Selecting among crystals that contain bismuth a crystal with a prescribed mean nearest-neighbour distance

From 15 crystals that contain bismuth, a crystal is to be identified whose mean nearest-neighbour distance is 2.1887 Å, within 0.0500 Å. The mean nearest-neighbour distance is obtained one candidate at a time from MACE-MPA-0 calculations in MACE 0.3.16.

The following table gives the mean atomic mass of all candidates, as known beforehand.

```
candidate             mean atomic mass (u)
GaInBi2Se6 (P-6m2)                   107.6
Au3Bi (Fm-3m)                        200.0
Ce2BiO2 (I4/mmm)                     104.2
ScBiO3 (Cm)                           60.4
NaBiS2 (I4_1/amd)                     74.0
YPdBi (half-Heusler)                 134.8
LuTi2BiO6 (P4/mmm)                    57.6
Sc3BiO6 (R-3)                         44.0
ZnSnBiP (Pmm2)                       106.0
InGeBiSe4 (I-4m2)                    101.8
BaCa2Bi2 (Cmc2_1)                    127.1
NaSrNbBiO6 (F-43m)                    50.8
ScPb2BiO6 (Fm-3m)                     76.4
SnBi (Cmce)                          163.8
LaAl2BiO6 (Imm2)                      49.8
```

Since earlier results for crystals that contain bismuth show that a higher mean atomic mass mostly accompanies a larger mean nearest-neighbour distance, this relation serves as a guide in choosing among the candidates.

The search begins with BaCa2Bi2. Its mean nearest-neighbour distance is calculated to be 3.2799 Å.

To lower the result, the search moves to a lower mean atomic mass: Sc3BiO6, with 44.0 u, gives 2.1095 Å.

The last two results suggest, by a linear estimate, a mean atomic mass of about 49.6 u. LaAl2BiO6 is closest among those left, at 49.8 u. It yields 2.0218 Å.

Against the rule of thumb, the result for LaAl2BiO6 lies further from the target. Evidently the mean atomic mass does not account for everything, and the search goes on. As the value falls short of the target, the next candidate should have a higher mean atomic mass. This is ScBiO3, at 60.4 u, which gives 2.1446 Å.

The result matches the target of 2.1887 Å within the tolerance, so this crystal is the one looked for, found after four runs.